The task is to find, among 14 crystals that contain nitrogen, a crystal with a minimum direct gap of 4.08 eV, give or take 0.10 eV. We compute the candidates one by one with RPBE in GPAW. Geometries were taken from an earlier relaxation with PBE. For all candidates, the mean atomic mass is known in advance:

```
candidate           mean atomic mass (u)
AlIn5N6 (P31m)                        57
YBe2N2Cl (P-6m2)                      28
Hf3Si3N8 (R3)                         52
Sc3Al3Ga2N8 (P3m1)                    29
GaInN2 (R3m)                          53
Sc2InN3 (Immm)                        41
AlN (wurtzite)                        20
YAl3N4 (Cmmm)                         28
Si4GeSnN8 (Pm)                        30
AlGaInN3 (P3m1)                       42
Zr3Si3N8 (R3)                         34
BiNO4 (I4_1/amd)                      48
GaInN2 (Cm)                           53
Si3Ge3N8 (R3)                         30
```

Earlier results for crystals that contain nitrogen show that a higher mean atomic mass mostly goes with a smaller minimum direct gap. This guides the choice.

The first candidate is Sc3Al3Ga2N8. Its minimum direct gap comes out as 2.67 eV. That falls short. A lower mean atomic mass should help, so we take AlN with 20 u. It yields 4.02 eV. The result meets the target of 4.08 eV, so this is our crystal.